Here is how I searched the 13 crystals that contain zinc for one with a maximum zone-centre phonon frequency without LO shift of 220.46 cm⁻¹, to within 10.00 cm⁻¹. Each maximum zone-centre phonon frequency without LO shift was calculated separately with PBEsol in the unnamed plane-wave code.

From earlier calculations, the volume per atom of each candidate is already known, as the table below shows.

| candidate | structure | volume per atom (Å³) |
|---|---|---|
| Zn3HgTe2Se2 | P3m1 | 26.631 |
| ZnAg2SiS4 | Pmn2_1 | 20.130 |
| MgZnCuO3 | P3m1 | 11.585 |
| ZnHgS2 | P6_3mc | 22.113 |
| MgZn2 | cubic Laves | 15.907 |
| Zn5HgTe5Se | P3m1 | 27.996 |
| ScZnCuSe3 | Cm | 23.179 |
| Zn3Hg2SeS4 | I-4m2 | 22.075 |
| Zn3CdO4 | P3m1 | 12.742 |
| ZnGaAu | half-Heusler | 18.171 |
| Mg3Zn2CdSe6 | P31m | 25.129 |
| SrZn2O3 | Immm | 12.182 |
| Zn2HgS3 | I2_12_12_1 | 18.904 |

For crystals that contain zinc, earlier results show the volume per atom and maximum zone-centre phonon frequency without LO shift mostly move in opposite directions: where the volume per atom is larger, the maximum zone-centre phonon frequency without LO shift is mostly lower. That guided the choice.

The search began with ZnAg2SiS4, at 519.37 cm⁻¹. Since the result was above the target, I moved to Zn5HgTe5Se, with a larger volume per atom of 27.996 Å³, and got 217.19 cm⁻¹. That matches 220.46 cm⁻¹, so this crystal is the one the search was after.